## A search of crystals of space group I4_1/a for a target effective hole mass

This section shows how to search a set of 11 crystals of space group I4_1/a for an effective hole mass of 1.29 mₑ, within 0.06 mₑ. The effective hole mass of each candidate is calculated in turn with r2SCAN in the unnamed plane-wave code. Before we begin, it is helpful to see the minimum direct gap of each candidate. The values in the table come from earlier calculations.

<table>
<tr><th>candidate</th><th>minimum direct gap (eV)</th></tr>
<tr><td>AgTcO4</td><td>1.9</td></tr>
<tr><td>ScNbO4</td><td>4.1</td></tr>
<tr><td>LuNbO4</td><td>4.3</td></tr>
<tr><td>Li4HN</td><td>2.9</td></tr>
<tr><td>LaNbSe4</td><td>1.1</td></tr>
<tr><td>HfGeS4</td><td>0.9</td></tr>
<tr><td>NbBiO4</td><td>3.5</td></tr>
<tr><td>BaWS4</td><td>1.8</td></tr>
<tr><td>ZnMoO4</td><td>2.3</td></tr>
<tr><td>CaWS4</td><td>1.2</td></tr>
<tr><td>SrWS4</td><td>1.5</td></tr>
</table>

For crystals of space group I4_1/a, earlier results suggest a simple rule: where the minimum direct gap is larger, the effective hole mass is mostly larger as well. We let this rule guide the search.

To begin with, we calculate ScNbO4 and find an effective hole mass of 1.85 mₑ. We are above the target, so we look for a smaller minimum direct gap. The choice falls on Li4HN, with 2.9 eV, which gives 2.57 mₑ. Contrary to the rule of thumb, Li4HN moves the result away from the target. We should keep in mind that other factors besides the minimum direct gap play a part. We are above the target, so we look for a smaller minimum direct gap. The choice falls on LaNbSe4, with 1.1 eV, which gives 0.95 mₑ. Assuming a straight line through the two most recent points, the target should correspond to a minimum direct gap of about 1.5 eV. We therefore calculate SrWS4, whose minimum direct gap of 1.5 eV is closest, and obtain 1.47 mₑ. From a straight line through the last two results we estimate a minimum direct gap of about 1.4 eV. The best match among the remaining crystals is CaWS4 (1.2 eV), for which we find 1.32 mₑ. Its value matches the target of 1.29 mₑ within the tolerance, so this crystal is the one we sought.